The task is to identify which of 14 crystals of space group Pmm2 reaches a formation energy of -1.0967 eV/atom within 0.0800 eV/atom. Calculations with PBE in Quantum ESPRESSO 7.5 treat one candidate at a time.

The mean atomic mass of each candidate is already known and is listed below.

\begin{tabular}{lr}
\hline
candidate & mean atomic mass (u) \\
\hline
Al3GaAsP3 & 40 \\
NiPdSiGe & 66 \\
AuSn2AsO6 & 61 \\
LiZr2AlO6 & 31 \\
Ta2NbAlCN3 & 67 \\
GaIn7As4P4 & 81 \\
Ta5NbPtIr & 173 \\
Ag5PdSn2 & 110 \\
Ti3Mo5N8 & 46 \\
In2SbAs & 107 \\
LaTaPb2O6 & 83 \\
CsScSO & 56 \\
TaVN2 & 65 \\
Ni6Si5Ge & 47 \\
\hline
\end{tabular}

Among crystals of space group Pmm2, a higher mean atomic mass mostly goes with a higher formation energy, according to earlier results. The search makes use of this.

1. First, Ta2NbAlCN3 is calculated, giving a formation energy of -0.8091 eV/atom.
2. Because the result is too high, CsScSO is calculated next. Its mean atomic mass of 56 u is lower, and it yields -1.9862 eV/atom.
3. From a linear estimate, the target corresponds to a mean atomic mass of about 64 u. The search continues with TaVN2, whose mean atomic mass of 65 u is nearest, and obtains -1.1282 eV/atom.

This crystal fulfils the condition, which concludes the search.